### Sc3InN4 (Pm-3m): minimum optical phonon frequency against pressure

Which pressure brings the minimum optical phonon frequency of Sc3InN4 (Pm-3m) to 174.3 cm⁻¹? We accept results within 0.4 cm⁻¹. Each run is done with the unnamed code at the r2SCAN level. The list of possible settings is fixed: 0, 5, 10, 15 and 20 GPa. Runs at other settings are not possible.

We start at 0 GPa. The result is 166.1 cm⁻¹. The opening run used one end of the settings. Its value is below what we want. Only the settings on one side can help now. With 5 GPa, the result is 169.1 cm⁻¹.

Drawing a straight line through the last two results gives about 13.7 GPa. The next run is at 15 GPa, the nearest option. The result is 172.9 cm⁻¹. A straight line through the last two points hits the target near 18.7 GPa. Running at 20 GPa, the closest setting, gives 174.3 cm⁻¹. That is within the tolerance of the target. The search ends here.